Searching films with (110) faces for a target ionisation energy

Find one of 14 films with (110) faces whose ionisation energy is 6.245 eV, within 0.080 eV. You compute the candidates one after another using r2SCAN in VASP 6.6.1. A separate PBEsol relaxation fixed the crystal structures before this step. For each candidate we already know the band gap from previous calculations, as the table shows.

| candidate | crystal structure | film | band gap (eV) |
|---|---|---|---|
| SnC(110) | zinc blende | 8.9 Å, H-capped | 2.1 |
| SiC(110) | zinc blende | 15.4 Å, H-capped | 2.1 |
| NaF(110) | rock salt | 16.4 Å | 5.8 |
| AgGaS2(110) | I-42d | 16.0 Å | 1.9 |
| MgCdSe2(110) | I-42d | 12.7 Å | 2.4 |
| GaAgSe2(110) | I-42d | 4.2 Å | 2.6 |
| GaCuTe2(110) | I-42d | 6.4 Å | 0.4 |
| YScN2(110) | P4/mmm | 7.0 Å | 0.5 |
| NaBr(110) | rock salt | 16.7 Å | 4.5 |
| Pb2TeS(110) | P4/mmm | 9.4 Å | 0.4 |
| Li4PC2N3(110) | Amm2 | 8.0 Å | 3.4 |
| MgO(110) | rock salt | 7.4 Å | 2.5 |
| AlN(110) | zinc blende | 4.6 Å | 2.1 |
| ZrSiSeO3(110) | – | 9 Å, Se at the surface | 1.6 |

We pick candidates with a simple rule that holds for films with (110) faces: a larger band gap usually comes with a higher ionisation energy. The first candidate is SnC(110), and its ionisation energy comes out as 4.666 eV. The result lies below the target. You move to a larger band gap and pick NaF(110) (5.8 eV), which yields 6.606 eV. Joining the last two results by a straight line, you expect the target at a band gap of about 5.1 eV. You pick NaBr(110), at 4.5 eV, and get 6.249 eV. The value is close enough to 6.245 eV, so this crystal is the answer.